Calculations with PBEsol in VASP are used to find the pressure that brings the density of states near the Fermi level of Al3BSb4 (Pmm2) to 0.32 states/eV per atom, within 0.01 states/eV per atom. Calculations are available only at the following settings: 0, 1.5, 3 and 4.5 GPa.

A first run is made at 0 GPa. It gives 0.27 states/eV per atom.
A value that is too low at an extreme setting leaves one direction open. The search moves to 1.5 GPa, which gives 0.28 states/eV per atom.
Moving further in the same direction, the run at 3 GPa gives 0.31 states/eV per atom.
The value falls inside the tolerance around the target, 0.32 states/eV per atom, and the search ends.